# Finding a crystal with a target volume per atom among crystals that contain tellurium

The task is to find, among 15 crystals that contain tellurium, a crystal with a volume per atom of 21.2 Å³ within 0.6 Å³. We calculate one candidate after another with PET-MAD-S 1.6, using UPET.

The following table gives the mean atomic mass for each candidate, which is known before the search.

| candidate | structure | mean atomic mass (u) |
|---|---|---|
| Zn6TeSeS4 | P3m1 | 60.59 |
| CdPb2Te2Se | P3m1 | 143.50 |
| Sn6Te2SeS3 | C2/m | 95.22 |
| Ge2SnTe2Se | P3m1 | 99.69 |
| GaAuTe2 | I-42d | 130.47 |
| PbBi2Te4 | I-4m2 | 162.22 |
| LiSbTe2 | P-3m1 | 95.97 |
| MoTeO6 | P4/mmm | 39.94 |
| Zn3Hg3Te5Se | P3m1 | 126.24 |
| Zn3HgTe4 | Amm2 | 113.39 |
| ZnSnTeSe | P3m1 | 97.67 |
| Mg2Cd3Te5 | R3m | 102.38 |
| Cd6Hg2Te6SeS | R3m | 122.02 |
| In7Te10 | R32 | 122.34 |
| Rb2YTe2F | Cmmm | 89.01 |

To choose the next candidate, I rely on earlier results for crystals that contain tellurium: those with a higher mean atomic mass mostly have a larger volume per atom.

We start with Rb2YTe2F, whose volume per atom comes out at 33.4 Å³.

Since the last value is too high, the next candidate is MoTeO6, with a lower mean atomic mass of 39.94 u. We obtain 13.6 Å³.

A linear estimate from the last two results points to a mean atomic mass of about 58.77 u. Zn6TeSeS4 comes closest among those left, with 60.59 u, and gives 21.5 Å³.

This matches 21.2 Å³ within the tolerance, so the search ends here after three runs.